## Screening crystals that contain gallium by formation energy

Using MACE-MPA-0 in MACE, we calculate the formation energy of 11 crystals that contain gallium one after another until one reaches -2.4393 eV/atom within 0.0700 eV/atom. Earlier calculations provide the volume per atom for every candidate, as the following table shows.

```
candidate,volume per atom (Å³)
GaAuGeTeSe3 (P1),27.5
ZnGaAu (half-Heusler),19.3
Ga2AsP (F-43m),22.2
Ga3BiAsP (Imm2),25.4
GaCuSe2 (P6_3/mmc),23.4
Hf2GaPt (Pmmm),18.2
MgGa4CdO8 (R3m),11.3
TiGaO3 (R3c),10.6
GaFe3 (Fm-3m),12.3
ScAl2GaN4 (P3m1),11.8
HfGaAu (P-6m2),18.3
```

We rely on earlier results for crystals that contain gallium, in which a larger volume per atom mostly accompanies a higher formation energy, to select among the candidates.

We start with Hf2GaPt, whose formation energy comes out at -0.6798 eV/atom. The value exceeds the target, and we choose TiGaO3, whose volume per atom is smaller at 10.6 Å³. It gives -2.4247 eV/atom. The calculation for TiGaO3 gives -2.4247 eV/atom, which meets the target.